## A crystal with a set substitution energy among zinc-doped crystals

Goal: among 11 zinc-doped crystals, one with a substitution energy of -0.391 eV, within 0.090 eV. Candidates run one by one with SevenNet-l3i5 in SevenNet.

Distance to the site's neighbours for each candidate, from earlier calculations:

```
candidate   crystal structure                                                             defect  mean distance to neighbours (Å)
Li                        hcp                                         Zn-doped, cell of 36 atoms                           2.9164
Li2MnCoP2               P-4m2                                         Zn-doped, cell of 48 atoms                           2.4659
GaAlN2                     Cm                                         Zn-doped, cell of 32 atoms                           2.0312
TaNbAl6                  C2/m                                         Zn-doped, cell of 24 atoms                           2.8312
GaAs                    I-4m2  Zn-doped, −3% biaxial strain in the (001) plane, cell of 32 atoms                           2.4403
Co                        fcc                                         Zn-doped, cell of 27 atoms                           2.5386
Al4Ga3P7                  R3m                                         Zn-doped, cell of 42 atoms                           2.3902
BaMg2Tl               Heusler                                         Zn-doped, cell of 32 atoms                           3.2363
VAl2Fe4W               P4/mmm                                         Zn-doped, cell of 32 atoms                           2.5892
GaCuHg2Se4                I-4                                         Zn-doped, cell of 40 atoms                           2.4846
Al4Bi2O9                 Pbam                                         Zn-doped, cell of 30 atoms                           2.1020
```

Among zinc-doped crystals, a larger distance to the site's neighbours has mostly gone with a lower substitution energy in earlier results. The choice follows this.

1. Beginning with Zn-doped VAl2Fe4W, the result is 0.842 eV.
2. This is too high, so a crystal with a larger distance to the site's neighbours is taken next: Zn-doped TaNbAl6, whose distance to the site's neighbours is 2.8312 Å. It gives 0.472 eV.
3. To bring the result down, Zn-doped Li was tried, having a larger distance to the site's neighbours of 2.9164 Å. It gives -0.459 eV.

That meets the target. The search ends with this crystal after three runs.